Among 10 crystals of space group P2/m I want to find one with a maximum zone-centre phonon frequency without LO shift of 392.1 cm⁻¹, within 20.0 cm⁻¹. The maximum zone-centre phonon frequency without LO shift is computed with MACE-MPA-0 in MACE 0.3.16 for one candidate after another.

For every candidate the mean atomic mass is known in advance, as the following table shows.

| candidate | mean atomic mass (u) |
|---|---|
| Sc2AlInN4 | 35.97 |
| HgSnPb2Te4 | 155.51 |
| AlIn3Cu4O8 | 47.10 |
| La2Fe3Ru3Si4 | 71.74 |
| ScInCu2O4 | 43.86 |
| Cu2AuSbO4 | 63.73 |
| MnFe4Pd5 | 81.04 |
| AlCu5 | 57.45 |
| ZrHf3O8 | 62.89 |
| TaW2Mo | 161.15 |

Within crystals of space group P2/m, earlier results point to a trend: the mean atomic mass and the maximum zone-centre phonon frequency without LO shift mostly move in opposite directions. I choose the next candidate with this in mind.

For HgSnPb2Te4, the first candidate, I find 101.4 cm⁻¹.

Since the value lies below the target, I choose a crystal with a lower mean atomic mass. This is MnFe4Pd5 (81.04 u), which gives 223.7 cm⁻¹.

The result is too low. The next candidate should have a lower mean atomic mass, so I take AlIn3Cu4O8, with 47.10 u, and obtain 675.4 cm⁻¹.

A linear estimate from the last two runs gives a mean atomic mass of about 68.39 u. The closest candidate still available is La2Fe3Ru3Si4, at 71.74 u, and it comes out at 363.1 cm⁻¹.

Drawing a straight line through the two latest points, I expect the target at a mean atomic mass of about 69.45 u. I take Cu2AuSbO4, at 63.73 u, the nearest one left, and obtain 392.9 cm⁻¹.

That meets the target 392.1 cm⁻¹ within the tolerance, so the search ends with this crystal.